The question here is at which pressure the lattice parameter a of WGePbO6 (P2) reaches 5.879 Å, within 0.004 Å. I answered it with PBEsol calculations in VASP 6.6.1. The set of possible settings is 0, 0.5, 1 and 2 GPa, and no others can be run.

I started at 0 GPa. This gives 5.851 Å. The first result, taken at the outermost setting, was under the target. The search can only move one way from there, so 0.5 GPa followed, giving 5.877 Å. This result is within the tolerance of the target. The search ends here.